The aim is to find the strain along [110] under uniaxial stress at which SrAg2S2 (I4_1/amd) has a transverse strain of -0.34 %, to within 0.06 %. The runs use r2SCAN in the unnamed plane-wave code. Calculations can be done at -2, -1, +1 and +2 % and at no other setting.

The first run, at -1 %, gives 0.31 %.

The value so far is too high. Since a crystal that is stretched in one direction usually shrinks across it, the next setting to try is +1 %. It gives -0.31 %.

This meets the target, and we stop.